The problem is to find which of 14 crystals that contain copper has a minimum direct gap of 0.271 eV, within 0.060 eV. The minimum direct gap is calculated with LDA in Quantum ESPRESSO, for one candidate at a time. The geometries were not optimized anew: they had been relaxed beforehand with PBE.

For all candidates, the mean atomic mass is known in advance. The values are as follows.

```
candidate             mean atomic mass (u)
LiCuBrCl (R3m)                          46
InCuO2 (P6_3/mmc)                       53
NaCuO (P4/mmm)                          34
LiCuIBr (R3m)                           69
NaLi2TiCuSe4 (P-42m)                    52
SrCu2O2 (I4_1/amd)                      49
CuAgCl2 (P3m1)                          61
Cu2BrCl (P3m1)                          61
TaNbCu2S6 (Pmc2_1)                      59
BaCu2O2 (I4_1/amd)                      59
GaCuO2 (P6_3/mmc)                       41
Cu2O (Pn-3m)                            48
TiCu2PbSe4 (I-4)                        87
Cu2HgI4 (I-42m)                        119
```

Earlier results for crystals that contain copper show that those with a higher mean atomic mass mostly have a smaller minimum direct gap. This guides the choice of the next candidate. We begin with InCuO2, for which the calculation gives 0.539 eV. This is too high, so a crystal with a higher mean atomic mass is taken next: Cu2BrCl, with a mean atomic mass of 61 u. It gives 0.266 eV. The result matches the target of 0.271 eV within the tolerance, so this is the crystal we were looking for.